# The biaxial strain in the (001) plane at which LiAl (Fd-3m) reaches a chosen volume per atom

At which biaxial strain in the (001) plane does LiAl (Fd-3m) have a volume per atom of 16.112 Å³, within 0.020 Å³? To find out, we run SevenNet-l3i5 calculations in SevenNet 0.13.0 at several settings. Calculations are available only at -1.5, -0.75, 0, +0.75 and +1.5 %, so the answer has to be chosen from among these settings.

Starting at 0 %, the result is 16.004 Å³.

The result up to now is too low. It is known that stretching a crystal usually gives it more volume, so the setting should be changed in that sense, and we therefore try +1.5 %, obtaining 16.229 Å³.

A linear estimate based on the last two runs gives about +0.72 %. The nearest possible setting, +0.75 %, yields 16.113 Å³.

This meets the target of 16.112 Å³ within the tolerance, which ends the search.